Setting the pressure to reach a target band gap in CsLaCl4 (R-3m)

Using PBEsol in VASP 6.6.1, we searched for the pressure at which CsLaCl4 (R-3m) has a band gap of 4.531 eV, within 0.010 eV. Only 0, 1.5, 3, 4.5 and 6 GPa are available as settings for the runs.

We started at 0 GPa. This gives 4.288 eV. Since the first run used an extreme setting and came out too low, the search could only continue in one direction. 3 GPa was next and gave 4.464 eV.

A straight line through the last two runs points to about 4.1 GPa. The run at 4.5 GPa, the nearest setting, gives 4.529 eV. The target was 4.531 eV, and this result is within the tolerance. The search ended after three runs.